The question for TiRh (P4/mmm) is which strain along [001] under uniaxial stress gives a mean nearest-neighbour distance of 2.642 Å within 0.001 Å. Runs with LDA in Quantum ESPRESSO 7.5 settle it. Only the settings -3, -1.5, 0, +1.5 and +3 % can be computed, and the search is restricted to them.

The first run, at 0 %, gives 2.647 Å. The value so far is too high. Since stretching a crystal usually moves its atoms apart, the next run moves to -3 %. It gives 2.637 Å. Drawing a straight line through the last two points gives about -1.5 %. The nearest setting we can use, -1.5 %, yields 2.641 Å. With this, the target is met and the search is complete.